Finding the right biaxial strain in the (10-10) plane for the volume per atom of LiTaO3 (R3c)

We looked for the biaxial strain in the (10-10) plane that brings the volume per atom of LiTaO3 (R3c) to 10.712 Å³, with a tolerance of 0.020 Å³, using PET-MAD-S 1.6 in UPET 0.3.1. Only the settings -1.6, -0.8, 0, +0.8 and +1.6 % were possible for the runs.

We started at 0 % and got 10.476 Å³. Our current value is too low. From physics we expect that stretching a crystal usually gives it more volume. Following that, we chose +0.8 %, and it gave 10.596 Å³. A straight line through the last two runs reaches the target at about +1.57 %. The nearest setting we can use is +1.6 %, and it gives 10.721 Å³. So the answer is +1.6 %, where the value is 10.721 Å³. Getting there took three runs.